Using TASK in GPAW, we went through 12 crystals of four elements one candidate at a time, looking for one with a band gap of 2.81 eV, within 0.10 eV. All structures were taken from an earlier relaxation with PBEsol. The table below gives the mean atomic mass of each candidate, which is known beforehand.

```
candidate	mean atomic mass (u)
ZnCd2SeS2 (Imm2)	72.2
HfTiPb2O6 (P4/mmm)	73.7
Sr2TiSnO6 (I4/m)	43.8
ZnCdSeS (P3m1)	72.2
Rb2CuSbCl6 (P-3m1)	56.9
CdSnSeS (R3m)	85.5
SrTi2PbO6 (Fm-3m)	48.7
Pb6Te2SeS3 (P3m1)	139.5
MgCd2SeS2 (Imm2)	65.4
Zn4Te2SeS (Amm2)	78.5
CdHg2PbSe4 (P3m1)	129.6
SnPbSeS (P3m1)	109.2
```

We are guided by earlier results for crystals of four elements, in which a higher mean atomic mass mostly came with a smaller band gap.

For CdSnSeS, the first candidate, we obtain 0.52 eV.

The result falls short of the target, which points to a lower mean atomic mass. We therefore take Sr2TiSnO6 (43.8 u) and obtain 4.03 eV.

Drawing a straight line through the last two points, we expect the target at a mean atomic mass of roughly 58.3 u. Rb2CuSbCl6, at 56.9 u, is the nearest of those remaining and gives 2.37 eV.

Following a straight line through the previous two results, the target lies at a mean atomic mass of about 53.4 u. We therefore take SrTi2PbO6, whose mean atomic mass of 48.7 u is closest among the rest, and obtain 2.77 eV.

The result falls within the tolerance, so this is the crystal the search was after.